**Which pressure yields the wanted lattice parameter a in Ni3Pd (Cmmm)**

Which pressure gives Ni3Pd (Cmmm) a lattice parameter a of 2.583 Å? A deviation of up to 0.001 Å is accepted. The lattice parameter a is calculated with MEAM in LAMMPS 22 Jul 2025. The choice of setting is limited to 0, 4, 8 and 16 GPa.

At 0 GPa, the result is 2.599 Å. Current value: too high. Because pressure usually shortens the lattice parameters, we move to 8 GPa. Result: 2.589 Å. A linear estimate from the last two points gives about 12.8 GPa. We run the closest available setting, 16 GPa, and get 2.583 Å. The target is 2.583 Å, and this result lies within the tolerance. We stop here.